**Searching crystals of space group C2/m that contain tellurium for a target band gap**

Among 13 crystals of space group C2/m that contain tellurium, we look for a band gap of 0.654 eV within 0.030 eV. Candidates are run one after another with PBE in Quantum ESPRESSO 7.5. Known values of the volume per atom, taken from earlier calculations, are given for all candidates in the table.

| candidate | volume per atom (Å³) |
|---|---|
| Pb5Te2Se3 | 32.0 |
| Pb3TeSe2 | 31.7 |
| Pb5TeS4 | 28.6 |
| Te | 32.8 |
| CsRbCa2Y2Te6 | 41.3 |
| Pb6Te5Se | 34.4 |
| Ge6Te3Se2S | 24.4 |
| Pt3Te2Se4 | 23.5 |
| Pb4TeS3 | 29.0 |
| Pb6Te3Se2S | 32.0 |
| TlBiTeSe | 33.2 |
| CdPb5Te6 | 34.2 |
| Ti3Te4 | 24.3 |

Guiding the search is a trend seen earlier in crystals of space group C2/m that contain tellurium, whose members with a larger volume per atom mostly show a larger band gap. We start with TlBiTeSe, which gives 0.386 eV. Too low. Moving to a larger volume per atom, we try Pb6Te5Se (34.4 Å³) and get 0.737 eV. The linear estimate from the last two results is a volume per atom of about 34.1 Å³. CdPb5Te6, with 34.2 Å³, is nearest among those left and gives 0.634 eV. Here the search ends, since this is the crystal that was looked for.